To find which of 11 crystals that contain nitrogen reaches a band gap of 2.191 eV within 0.100 eV, the candidates are calculated one after another with Quantum ESPRESSO at the PBEsol level. The geometries entering these calculations stem from an earlier relaxation with PBE. For all candidates the mean atomic mass is available in advance, as the following table shows.

| candidate | mean atomic mass (u) |
|---|---|
| Nb4SiCN2 (C2/m) | 55.0 |
| Al6P5N (P31m) | 27.6 |
| Si2GeN4 (Cc) | 26.4 |
| Si2GeN4 (I-42d) | 26.4 |
| PdCu3N (Pm-3m) | 62.2 |
| Ga3BSb4N8 (Pm) | 51.2 |
| TaWN2 (Pmm2) | 98.2 |
| YAl3N4 (P3m1) | 28.2 |
| TaW2MoCN3 (P3m1) | 87.3 |
| Sc4In3N7 (R-3m) | 44.5 |
| HfSi5N8 (R-3m) | 30.8 |

For crystals that contain nitrogen, earlier results show that the mean atomic mass and the band gap mostly move in opposite directions, with a higher mean atomic mass usually coinciding with a smaller band gap, and the search made use of this.

The first calculation, for Sc4In3N7, returns 0.472 eV.

The value lies below the target, which points to a candidate whose mean atomic mass is lower. For Si2GeN4 (Cc), with 26.4 u, the result is 3.177 eV.

A straight line through the last two points indicates a mean atomic mass of about 33.0 u, and HfSi5N8, whose mean atomic mass of 30.8 u is the nearest among the rest, returns 1.824 eV.

Joining the last two results by a straight line suggests a mean atomic mass near 29.6 u. The nearest remaining candidate is YAl3N4, with 28.2 u, for which the result is 2.249 eV.

This value matches the target of 2.191 eV within the tolerance, so this crystal is the one sought.